### Screening crystals that contain aluminium for a target longitudinal speed of sound

Question: which of 11 crystals that contain aluminium reaches a longitudinal speed of sound of 4.60 km/s, to within 0.20 km/s? Candidates are run one after another with PET-OMat-S in UPET. The candidates and their known values of mean atomic mass are listed below.

| candidate | mean atomic mass (u) |
|---|---|
| Al2CuPSe2 (I-4m2) | 51.1 |
| Al2GaInS6 (R3) | 43.1 |
| Ti3CrAlN5 (Cm) | 29.3 |
| Al4GaB7N12 (P3m1) | 17.6 |
| Al7Co (P2/m) | 31.0 |
| Al4Pt3Ir (R3) | 110.7 |
| ScAlGa2N4 (P-4m2) | 33.4 |
| AlS (rock salt) | 29.5 |
| Al6Co2Cu3Rh (Cmmm) | 47.8 |
| Sc3Al3Ga2Ni (P-62m) | 46.0 |
| Li2AlPt (F-43m) | 59.0 |

The choice is guided by earlier results for crystals that contain aluminium, where the longitudinal speed of sound is mostly lower when the mean atomic mass is higher. A first calculation for Ti3CrAlN5 gives a longitudinal speed of sound of 9.11 km/s. Since that is too high, we pick Li2AlPt, whose mean atomic mass is higher at 59.0 u. Its result is 4.33 km/s. A linear estimate from the last two results points to a mean atomic mass of about 57.3 u. The closest remaining candidate is Al2CuPSe2, at 51.1 u, and it gives 5.40 km/s. No match this time. For the target (4.60 km/s), the results and the selection rule point to a mean atomic mass somewhere between 51.1 u and 59.0 u, and none of the candidates left to try lies there. Closest so far: Li2AlPt, with 4.33 km/s.